## Which strain along [1-100] under uniaxial stress gives the wanted volume per atom for ZrHfCN (P3m1)

The task is to find the strain along [1-100] under uniaxial stress at which the volume per atom of ZrHfCN (P3m1) reaches 12.23 Å³, within 0.02 Å³. Calculations with PET-OMat-S in UPET answer it. The search is limited to -2.4, -1.2, 0, +1.2 and +2.4 %. Runs cannot be made at any other setting.

The first run is at 0 %. It gives 12.39 Å³. The value so far is too high. It is known that stretching a crystal usually gives it more volume. The next setting is therefore -1.2 %. It gives 12.30 Å³. The last two runs define a straight line. It meets the target near -2.1 %. The run is made at -2.4 %, the nearest setting, and gives 12.22 Å³. That is close enough to 12.23 Å³. No further runs are needed.

The runs above are summarized in the table below. They are listed in the sequence in which they were run.

```
strain (%)	volume per atom (Å³)
0	12.39
-1.2	12.30
-2.4	12.22
```